Tuning the density of WMoO6 (Imma) through the pressure

The aim is to find the pressure that brings the density of WMoO6 (Imma) to 5.58 g/cm³ within 0.01 g/cm³. We calculate this with optB88-vdW in CP2K. We compute this quantity only at 0, 2, 4 and 6 GPa.

The search begins at 0 GPa, which yields 5.50 g/cm³. The value so far is too low. Since pressure raises the density, the next run uses 4 GPa, which gives 5.65 g/cm³. Drawing a straight line through the two latest results places the target at about 2.1 GPa. At the nearest setting, 2 GPa, we find 5.58 g/cm³. The result meets the tolerance, and no further runs are needed.